We want the biaxial strain in the (100) plane at which SiGe3 (C2/m) has a strain normal to the plane of 0.673 %. A deviation of up to 0.070 % is acceptable. The calculations use Tersoff in LAMMPS 22 Jul 2025. The calculations are limited to the settings -1.6, -0.8, +0.8 and +1.6 %.

We begin at -0.8 %. The result is 0.342 %.

We have a value that is too low. It is known that a crystal that is stretched in a plane usually gets thinner across it. That points the search toward -1.6 %. With -1.6 % we obtain 0.704 %. The value matches the target within the tolerance. The search is complete after two runs.